## Finding a crystal with a given band gap among crystals that contain oxygen

The target is a band gap of 3.743 eV, with a tolerance of 0.100 eV, and the candidates are 10 crystals that contain oxygen. Their band gap is calculated one by one with LDA in ABINIT. Before these calculations, the structures were relaxed with a different method, r2SCAN. The known values of the mean atomic mass for the candidates are collected in the following table.

| candidate | structure | mean atomic mass (u) |
|---|---|---|
| Ta2MoO8 | Cmm2 | 53.3 |
| Rb8SiGeO8 | P1 | 50.7 |
| SiGeO4 | P2_1 | 27.5 |
| TiSiO4 | P321 | 23.3 |
| Ta2O5 | C2/m | 63.1 |
| SrWO3 | cubic perovskite | 63.9 |
| TaO2F | P4/mmm | 58.0 |
| MgZnCd2O4 | Pm | 47.3 |
| Ca4Bi2O | I4/mmm | 84.9 |
| HfSn3O8 | I-42m | 55.2 |

Earlier results suggest a useful rule for crystals that contain oxygen: where the mean atomic mass is higher, the band gap is mostly smaller. The search followed this rule in choosing candidates.

1. Starting with SrWO3, the calculated band gap is 0.000 eV.
2. This is too low, so a crystal with a lower mean atomic mass is tried next: TiSiO4, whose mean atomic mass is 23.3 u. It gives 3.674 eV.

This value meets the target within the tolerance, so this crystal is the one being looked for.